This memo sets out a search among 11 crystals of space group Cm that contain phosphorus for a density of 5.61 g/cm³ within 0.06 g/cm³, calculating one candidate at a time with PET-OMat-S in UPET 0.3.1.

The mean atomic mass of each candidate is already known and is listed below.

```
candidate     mean atomic mass (u)
Al2Ga3SbAs3P                 64.06
Ga4SbAsP2                    67.19
Ga5InAs3P3                   65.09
Al4As3P                      45.46
Ga2AsP                       61.34
Al5BP6                       27.63
Al4Ga3As5P2                  53.83
In8SbP7                      78.57
AlGaIn2P4                    56.28
AlGaInP3                     50.74
GeSnAsP                      74.31
```

Earlier results for crystals of space group Cm that contain phosphorus show that those with a higher mean atomic mass mostly have a higher density. This guides the choice of candidates. We began with Ga2AsP, which gives 4.57 g/cm³. Next comes GeSnAsP, chosen for its higher mean atomic mass of 74.31 u because the last result was too low, and it yields 5.61 g/cm³. This crystal meets the requirement, and no further candidates need checking.